## Target ionisation energy among films that contain oxygen

Which of 12 films that contain oxygen has an ionisation energy of 4.40 eV, within 0.20 eV? The ionisation energy is calculated with r2SCAN+D4 in VASP, one candidate at a time. The geometries used here had been relaxed with r2SCAN.

Previously calculated values of band gap are as follows.

```
candidate        crystal structure    film  band gap (eV)
LaSO(110)                     Cmce  10.7 Å           2.21
BaCeO3(001)                   Pnma  12.4 Å           2.30
Si2N2O(010)                 Cmc2_1  11.1 Å           3.69
LaCuSeO(100)                P4/nmm   6.0 Å           1.20
Bi2TeO2(101)                I4/mmm  11.4 Å           0.85
Au2O3(010)                    Fdd2  12.8 Å           0.43
SiO2(110)                    I-42d   5.3 Å           4.88
MgSb2O6(100)              P4_2/mnm   9.4 Å           2.33
LiInSi2O6(001)                C2/c   7.6 Å           2.15
BaMgC2O6(11-20)               R-3m  10.1 Å           4.44
Cs2O(11-20)                   R-3m   8.3 Å           1.03
MgO(110)                 rock salt   6.0 Å           2.57
```

Among films that contain oxygen, those with a larger band gap have mostly had a higher ionisation energy in earlier results, and the search uses this as a guide. First, LiInSi2O6(001) is calculated. Its ionisation energy is 6.25 eV. The result is too high. The next candidate, Cs2O(11-20), has a smaller band gap (1.03 eV) and gives 2.00 eV. Linear estimation from the last two results places the target near a band gap of 1.66 eV. The closest remaining candidate is LaCuSeO(100), at 1.20 eV, which gives 3.30 eV. The search ends without a match. From the results so far and the rule that guided the search, the wanted crystal should have a band gap between 1.20 eV and 2.15 eV, but none of the untried candidates lies in that interval. The closest result was that of LaCuSeO(100), at 3.30 eV.